Screening crystals of four elements for a target maximum atomic spin moment

The aim is to find which of 12 crystals of four elements has a maximum atomic spin moment of 1.366 μB, within 0.100 μB. The maximum atomic spin moment is calculated with rSCAN in VASP, one candidate at a time. Structural relaxation preceded these calculations and was done with r2SCAN. From earlier calculations, the candidates have the following densities of states near the Fermi level.

```
candidate    structure  DOS within 0.2 eV of the Fermi level (states/eV per atom)
Ba2TaRuO6       P4/mmm                                                        0.2
CoNi2Ir3Si3       P3m1                                                        0.5
MnFeNiPt          P4mm                                                        0.8
KRu2BiO6          Imm2                                                        0.3
In2CuGeO6        P-6m2                                                        0.1
AlRuBi2O6          R-3                                                        0.4
FeCoNiPt          P4mm                                                        0.6
AlIn2RuO6          R-3                                                        0.2
FeNi2Ir3Si3       P3m1                                                        0.5
SrMnInO4          I4mm                                                        0.2
Sr2ZrRuO6       P4/mmm                                                        0.2
Fe5Co2Ni2Pt       P4mm                                                        0.7
```

In crystals of four elements, earlier results link a higher density of states near the Fermi level mostly to a larger maximum atomic spin moment. This trend guides which candidate comes next.

The maximum atomic spin moment of MnFeNiPt, the first candidate, comes out as 3.974 μB.

Too high, so we move to a lower density of states near the Fermi level: KRu2BiO6, with 0.3 states/eV per atom, gives 1.412 μB.

The result is within tolerance, and the search ends with this crystal after two runs.